Using UPET with PET-OMat-S, we calculate the maximum zone-centre phonon frequency without LO shift of 13 crystals that contain tin one at a time until one comes within 30.0 cm⁻¹ of 639.4 cm⁻¹. Below we list the mean atomic mass, which is already available for all candidates.

```
candidate	structure	mean atomic mass (u)
SiSn11	Cm	111.16
GeSnC3	Cm	45.47
Ni2Cu3Au4Sn3	P3m1	121.00
Ba2VSnO6	P4/mmm	54.03
MgCd2SnS4	P3m1	62.01
Zn3SnS4	P4/mmm	55.39
Ge3Sn	P2/m	84.15
Si3Sn2C5	P3m1	38.17
Zr2HfSnO8	Pmm2	50.64
AlCu5AgSn	R3m	71.41
V2NiSnO8	C2/m	33.94
Si3Sn5C2	Cm	70.18
MnAlNiSn	F-43m	64.83
```

For crystals that contain tin, a higher mean atomic mass has mostly gone along with a lower maximum zone-centre phonon frequency without LO shift in earlier results. That trend guides which candidate to try.

The search opens with MgCd2SnS4, and its maximum zone-centre phonon frequency without LO shift is 328.3 cm⁻¹. With the result below the target, we try Si3Sn2C5, whose mean atomic mass of 38.17 u is lower. Its result is 856.3 cm⁻¹. A linear estimate from the last two results points to a mean atomic mass near 47.96 u. The nearest remaining candidate is GeSnC3, at 45.47 u, which yields 1018.9 cm⁻¹. The outcome for GeSnC3 runs against the rule of thumb, so the mean atomic mass cannot be all that matters. We proceed with the remaining candidates. Since the result is above the target, the next candidate should have a higher mean atomic mass. We pick Zn3SnS4 (55.39 u), which gives 281.9 cm⁻¹. A straight line through the last two results puts the target at a mean atomic mass of about 50.58 u. Of the remaining candidates, Zr2HfSnO8 (50.64 u) comes closest, and it gives 653.4 cm⁻¹. That settles it: this is the crystal the search set out to find.